This section determines the biaxial strain in the (0001) plane at which the minimum direct gap of Sn3Se2S4 (P3m1) equals 0.737 eV to within 0.060 eV, using LDA calculations in VASP 6.6.1. All values refer to crystal structures that had been relaxed with PBE+D3(BJ) in an earlier step. Runs can be performed at 0, +1.2, +2.4 and +3.6 % and at no other settings.

The first run, at 0 %, gives 1.017 eV. The search began at an extreme of the available settings. The value obtained there was too high, which leaves only settings on one side. Of these, +2.4 % is taken next and gives 0.582 eV. A linear estimate from the last two runs gives about +1.5 %. Since +1.2 % is the nearest available setting, it is used next, yielding 0.875 eV. Neither +1.2 % nor +2.4 % gives a result within the tolerance, although they are neighbouring settings and the target, 0.737 eV, lies between their results. The closest result is 0.875 eV, for +1.2 %. A linear estimate places the target at about +1.8 %.